# Finding the strain along [001] under uniaxial stress that gives BaZrN2 (P4/nmm) a wanted density

At which strain along [001] under uniaxial stress does the density of BaZrN2 (P4/nmm) reach 5.75 g/cm³, within 0.01 g/cm³? To answer this, calculations with r2SCAN in VASP are run at several settings. A run is possible at each of -1.5, 0, +1.5 and +3 %, and these are the only settings we can use.

The search opens with a run at 0 %, and the result is 5.83 g/cm³. The result up to this point is too high. It is known that stretching a crystal usually lowers its density, so the setting has to be shifted accordingly, and with +3 % the calculation gives 5.75 g/cm³. With this result inside the tolerance, the search stops, having taken two runs in total.